### The minimum direct gap of Mg2ZnO3 (P-3m1) and the strain along [0001] under uniaxial stress needed to reach a given value

For Mg2ZnO3 (P-3m1), we look for the strain along [0001] under uniaxial stress that brings the minimum direct gap to 5.351 eV, allowing a deviation of 0.010 eV, and we do so by running G0W0@PBE calculations in ABINIT. The crystal structures used here had been relaxed beforehand with PBEsol. The calculations, however, can be carried out only at -3, -2, -1 and 0 %, so any answer has to come from among these settings.

We begin at -2 %, where the calculation yields 5.277 eV. Since the result is too low and one point does not reveal the direction, we try -3 % next and obtain 5.350 eV. This meets the target of 5.351 eV within the tolerance, which brings the search to an end.